Calculations with UPET, using PET-OMat-S, are employed to determine the biaxial strain in the (001) plane at which the density of BaSrTi2O6 (Fm-3m) equals 5.34 g/cm³ to within 0.02 g/cm³. Calculations are, however, available only at 0, +1.5, +3 and +4.5 %, so the answer must be drawn from these settings alone.

A first calculation at 0 % produces 5.45 g/cm³. +1.5 % is the setting taken next. The reasoning is straightforward: the value is at present too high, and stretching a crystal usually lowers its density. At +1.5 % the calculation gives 5.34 g/cm³. This falls within the tolerance, and the search concludes after two runs.